**Search for a target volume per atom among crystals that contain zirconium**

The aim is to find which of 12 crystals that contain zirconium has a volume per atom of 23.59 Å³, within 0.20 Å³. The volume per atom is calculated with PBE+D3(BJ) in VASP 6.6.1, one candidate at a time. The following table gives the known mean atomic mass of every candidate.

| candidate | structure | mean atomic mass (u) |
|---|---|---|
| ZrSn2Se3S3 | P3m1 | 73.5 |
| ZrTiBr2N2 | Pmm2 | 54.5 |
| Zr2HfTaS8 | P3m1 | 66.5 |
| ZrTiI2N2 | Pmm2 | 70.2 |
| ZrHf3Se8 | C2/m | 104.9 |
| ZrF4 | Ccce | 33.4 |
| ZrSn3S8 | P2/m | 58.7 |
| ZrPt3Se4S4 | P3m1 | 93.4 |
| ZrW2MoSe8 | P-6m2 | 98.9 |
| ZrHfVS6 | P3m1 | 57.0 |
| Zr2Sn2SeS7 | P3m1 | 60.3 |
| ZrWTe2Se2 | P2/m | 114.7 |

The choice is guided by earlier results for crystals that contain zirconium, in which a higher mean atomic mass was mostly accompanied by a larger volume per atom.

1. The first candidate is ZrTiI2N2, whose volume per atom comes out as 22.18 Å³.
2. The value falls short of the target. The next choice is ZrSn2Se3S3, which has a higher mean atomic mass of 73.5 u, and the calculation gives 23.71 Å³.

This crystal meets the target of 23.59 Å³ within the tolerance, and the search ends after two runs.